Searching crystals that contain vanadium for a target formation energy

We seek, among 14 crystals that contain vanadium, a crystal whose formation energy equals -1.52 eV/atom to within 0.10 eV/atom, calculating the formation energy of each candidate in turn with VASP using LDA.

The mean nearest-neighbour distance of each candidate is known from earlier calculations and is listed in the following table.

| candidate | structure | mean nearest-neighbour distance (Å) |
|---|---|---|
| VWTe2Se2 | P3m1 | 2.5490 |
| VIrRu2O8 | Cmm2 | 1.8992 |
| V2WMoO8 | Cmmm | 1.9107 |
| Ta4NbVN6 | P3 | 2.0536 |
| TaVC | P3m1 | 2.0671 |
| ScTi6V | P-6m2 | 2.8007 |
| V2N | I4_1/amd | 1.9190 |
| VW3CN3 | P3m1 | 2.1343 |
| V3Sb7 | Im-3m | 2.7485 |
| TiVSi2 | Cmmm | 2.4868 |
| VAlRe2 | F-43m | 2.6163 |
| TaNbV2CN3 | P4mm | 2.0997 |
| NbV2WO8 | Cmmm | 1.9233 |
| VCo2MoP4 | P-6m2 | 2.2647 |

Among crystals that contain vanadium, earlier results indicate that a larger mean nearest-neighbour distance mostly goes together with a higher formation energy, which served as a guide in selecting the next candidate. The first calculation, for TaNbV2CN3, returns -1.16 eV/atom. Because the last value is too high, NbV2WO8 is chosen next for its smaller mean nearest-neighbour distance of 1.9233 Å, yielding -2.71 eV/atom. A straight line through the last two points indicates a mean nearest-neighbour distance of about 2.0587 Å, and Ta4NbVN6, whose mean nearest-neighbour distance of 2.0536 Å is the nearest among the rest, returns -1.52 eV/atom. This crystal is therefore the one that was sought, and the search ended there.